The question for Mg2TeS (Cm) is at which thickness of a film with (010) faces its electron affinity reaches 3.018 eV, within 0.010 eV. We answer it with PBE calculations in Quantum ESPRESSO 7.5. Keep in mind that the calculations can only be done at 4.3, 6.5, 8.7 and 10.8 Å.

The first run, at 10.8 Å, gives 3.295 eV. Too high at the very first setting, which was already at the edge of the range. So the search can only continue on one side, and 8.7 Å is the next stop. It returns 3.292 eV. The last step went the right way but not far enough, so we go further, to 6.5 Å. It gives 3.140 eV. Still short of the target after a step in the right direction, we continue to 4.3 Å, which gives 3.020 eV. Close enough to the target of 3.018 eV, so we are done after four runs.